# Density of TiSi2GeO8 (P3m1) as a function of pressure

Which pressure gives TiSi2GeO8 (P3m1) a density of 2.49 g/cm³, within 0.02 g/cm³? This is found by calculation, with rigid-ion Morse in LAMMPS. No setting other than 0, 5, 10, 15 and 20 GPa can be run.

A first run is made at 0 GPa. It gives 2.17 g/cm³. 10 GPa is tried next because the value so far is too low and pressure raises the density. The result is 2.34 g/cm³. A straight line through the last two runs reaches the target at about 18.8 GPa. The nearest available setting, 20 GPa, gives 2.48 g/cm³. That meets the target of 2.49 g/cm³ within the tolerance, so no further runs are needed.